This section searches 8 crystals of space group P-1 for a volume per atom of 21.9 Å³, with a tolerance of 0.3 Å³. The volume per atom of each candidate is computed in turn with UPET at the PET-OMAD-S level.

The following table gives the known mean atomic mass of every candidate.

| candidate | mean atomic mass (u) |
|---|---|
| Na4SnO4 | 31 |
| AlGa3As2P2 | 56 |
| Na4PbO4 | 40 |
| Cd2B2O5 | 36 |
| RuP4 | 45 |
| Rh2SbSe8 | 87 |
| Na4GeO4 | 25 |
| Ba4ZrHf3S12 | 78 |

For crystals of space group P-1, earlier results indicate that the volume per atom is mostly larger when the mean atomic mass is higher. This rule guided the next choice.

The search begins with Na4PbO4, which gives 15.7 Å³. Because the result is too low, Ba4ZrHf3S12 is calculated next, as its mean atomic mass of 78 u is higher. It gives 24.0 Å³. The value is above the target, and AlGa3As2P2, with a lower mean atomic mass of 56 u, is tried next. It gives 21.7 Å³. The result matches the target of 21.9 Å³, so this is the crystal sought. The search took three runs.